The task is to find, among 11 crystals of space group P2 that contain oxygen, one whose transverse speed of sound is 3.30 km/s to within 0.04 km/s. Each candidate is calculated in turn with PBE in VASP.

For each candidate, the volume per atom is known from previous calculations. We list these values first.

| candidate | volume per atom (Å³) |
|---|---|
| SiGe2SnO8 | 9.8 |
| Hf2SiSnO8 | 11.1 |
| Zr3HfO8 | 12.7 |
| LuYTa2O8 | 12.5 |
| SiGe2PbO8 | 10.2 |
| HfSiGe2O8 | 9.8 |
| MgZnW2O8 | 11.4 |
| Sc2TaNbO8 | 11.9 |
| ZrHfTiGeO8 | 12.8 |
| HfSiGeSnO8 | 10.5 |
| Na6BiSbO8 | 13.2 |

Earlier results for crystals of space group P2 that contain oxygen show that those with a larger volume per atom mostly have a lower transverse speed of sound. We use this to guide the choice. We begin with HfSiGeSnO8, which gives 3.71 km/s. Since we are above the target, we move to a larger volume per atom. The candidate is MgZnW2O8 (11.4 Å³), and it gives 2.74 km/s. Drawing a straight line through the two latest results, we expect the target at a volume per atom of about 10.9 Å³. We take Hf2SiSnO8, at 11.1 Å³, and obtain 3.29 km/s. So this crystal fits the target within the tolerance, and we stop here.